Our task is to find the pressure at which Zr2Hf3Ti2Si5 (C2) has a density of 7.580 g/cm³, within 0.020 g/cm³. Calculations with r2SCAN, run in VASP, will answer it. The choice is restricted to 0, 1.5, 3, 4.5 and 6 GPa, since these are the only settings at which a run can be made.

The search opens with a run at 6 GPa, which gives 7.829 g/cm³. So far the value is too high. Physics gives a clear hint here: pressure raises the density. Following that hint, we move to 4.5 GPa and obtain 7.749 g/cm³. Drawing a straight line through the last two results, we expect the target at roughly 1.3 GPa. We run at 1.5 GPa, the closest available setting, and obtain 7.582 g/cm³. This meets the tolerance, and no further runs are needed.

For reference, every run from the steps above is collected in the following table, in the order in which it was made.

<table>
<tr><th>pressure (GPa)</th><th>density (g/cm³)</th></tr>
<tr><td>6</td><td>7.829</td></tr>
<tr><td>4.5</td><td>7.749</td></tr>
<tr><td>1.5</td><td>7.582</td></tr>
</table>